For MgSiAs2 (I-42d), the question is which pressure gives a maximum zone-centre phonon frequency without LO shift of 410 cm⁻¹, with a tolerance of 1 cm⁻¹. The runs use r2SCAN+D3(BJ)-ATM in the unnamed plane-wave code. Calculations are available only at 0, 0.5, 1 and 2 GPa.

At 0 GPa, the first calculation gives 398 cm⁻¹. At the first setting, which lies at the edge of the range, the value was too low. The search continues on the only side left, with 0.5 GPa, and the result is 401 cm⁻¹.

The last two runs, joined by a straight line, point to about 2.00 GPa. The nearest setting on offer is 2 GPa. It gives 411 cm⁻¹. That is close enough to the target of 410 cm⁻¹, and the search stops here.